Looking among 15 crystals of space group F-43m for a band gap of 6.601 eV within 0.100 eV. Band gap is calculated for one candidate at a time, with PBE0 in VASP. Before these runs, each structure was relaxed with PBEsol.

Candidates and their known mean atomic mass:

```
candidate	mean atomic mass (u)
GaAlAs2	61.64
CsRbMnF6	43.03
HfSiO4	45.10
Mg4TiSiO8	21.51
KSrHfBiO6	61.02
Mg4HfSiO8	30.84
TiGeO4	30.75
BaNaCeSbO6	51.82
ZrSiO4	30.55
CsRbNaScF6	40.03
BaSrHfTiO6	54.73
BaNaCeAsO6	47.14
HfGeO4	52.52
SrLiHfBiO6	57.80
CsRbScTlCl6	68.04
```

The choice is guided by earlier results for crystals of space group F-43m: where the mean atomic mass is higher, the band gap is mostly smaller.

Start with BaSrHfTiO6. Its band gap is 4.745 eV.

The result is too low, so CsRbMnF6 follows, its mean atomic mass lower at 43.03 u. Result 6.247 eV.

By a straight line through the last two points, the target lies near 40.27 u in mean atomic mass. CsRbNaScF6 (40.03 u) is nearest and gives 10.259 eV.

The search stops here. Judging by the results so far and the rule that guided the search, the wanted crystal has a mean atomic mass between 40.03 u and 43.03 u. None of the candidates not yet tried is in that range. The closest so far is CsRbMnF6, with 6.247 eV.